# Screening crystals of the CdI2 type by lattice parameter c

This search goes through 10 crystals of the CdI2 type for a lattice parameter c of 5.812 Å, within 0.040 Å. rev-vdW-DF2 calculations in VASP treat one candidate at a time.

The mean atomic mass of each candidate is already known:

| candidate | mean atomic mass (u) |
|---|---|
| GeS2 | 45.58 |
| IrRu2 | 131.45 |
| MoS2 | 53.36 |
| HfTe2 | 144.56 |
| NiBr2 | 72.83 |
| BaSn2 | 124.92 |
| VS2 | 38.35 |
| ZrTe2 | 115.47 |
| VTe2 | 102.05 |
| VSe2 | 69.63 |

Earlier results for crystals of the CdI2 type suggest that a higher mean atomic mass usually comes with a larger lattice parameter c. The search uses this. First: IrRu2. Result: 6.604 Å. That is too high, so the next candidate has a lower mean atomic mass: MoS2, at 53.36 u. It gives 5.981 Å. Too high. Next comes VS2, with a lower mean atomic mass of 38.35 u. Result: 5.759 Å. A straight line through the last two results puts the target at a mean atomic mass of about 41.93 u. GeS2 comes nearest among those left, at 45.58 u, and gives 5.808 Å. A match. Search finished after four runs.